## Selection of crystals that contain magnesium by effective hole mass

Among 12 crystals that contain magnesium, a crystal with an effective hole mass of 0.37 mₑ within 0.05 mₑ is sought. The effective hole mass is obtained for one candidate after another from PBEsol calculations in VASP. For each candidate, the band gap is already known from previous calculations and is listed below.

| candidate | structure | band gap (eV) |
|---|---|---|
| Mg2Cd2TeS3 | P3m1 | 0.3 |
| MgPb2TeSe2 | I4/mmm | 0.3 |
| CaMg2Sb2 | P-3m1 | 0.7 |
| Mg4ZnO5 | I4/mmm | 2.7 |
| Mg4Te2SeS | Amm2 | 1.7 |
| Mg3ZnSi4As8 | P1 | 1.1 |
| MgCdSi2P4 | I-4 | 1.3 |
| MgZn5S6 | P3m1 | 2.2 |
| CaMgGe4O10 | P1 | 2.6 |
| Mg4AsBr5 | P-62m | 1.7 |
| MgZn5Cd2O8 | Pm | 0.4 |
| Mg2Zn2Te3S | Cm | 1.1 |

The selection relies on a trend seen in earlier results for crystals that contain magnesium: those with a larger band gap mostly have a larger effective hole mass.

1. Starting with Mg2Cd2TeS3, the calculation yields an effective hole mass of 0.28 mₑ.
2. The result lies below the target, so MgZn5Cd2O8 is taken next because of its larger band gap of 0.4 eV. It gives 0.36 mₑ.

The crystal sought has thus been found after two runs.